### Matching a wanted maximum zone-centre phonon frequency without LO shift within crystals with the cubic Laves structure

There are 10 candidates, all crystals with the cubic Laves structure. The goal is a maximum zone-centre phonon frequency without LO shift of 338.56 cm⁻¹, with a tolerance of 10.00 cm⁻¹. Calculations use r2SCAN in the unnamed plane-wave code, one crystal at a time.

Known values of the volume per atom, from earlier calculations, are as follows:

\begin{tabular}{lr}
\hline
candidate & volume per atom (Å³) \\
\hline
LuAl2 & 19.048 \\
Li2Mg & 20.020 \\
ThNi2 & 16.044 \\
NaIn2 & 27.320 \\
TiCo2 & 11.861 \\
TaBe2 & 11.485 \\
MgCu2 & 14.046 \\
V2Mo & 14.154 \\
NaAg2 & 20.679 \\
TiZn2 & 14.763 \\
\hline
\end{tabular}

Earlier results for crystals with the cubic Laves structure show a trend. Those with a larger volume per atom mostly have a lower maximum zone-centre phonon frequency without LO shift. This guides the choice. The search starts with NaIn2. The result is 186.81 cm⁻¹. The value lies below the target. A candidate with a smaller volume per atom is needed. Li2Mg, at 20.020 Å³, gives 500.64 cm⁻¹. The value lies above the target. A candidate with a larger volume per atom is needed. NaAg2, at 20.679 Å³, gives 213.84 cm⁻¹. The search ends without a match. Based on the results so far and the rule that guided the search, the wanted crystal should have a volume per atom between 20.020 Å³ and 20.679 Å³. No untried candidate falls in that range. The closest result was that of NaAg2, at 213.84 cm⁻¹.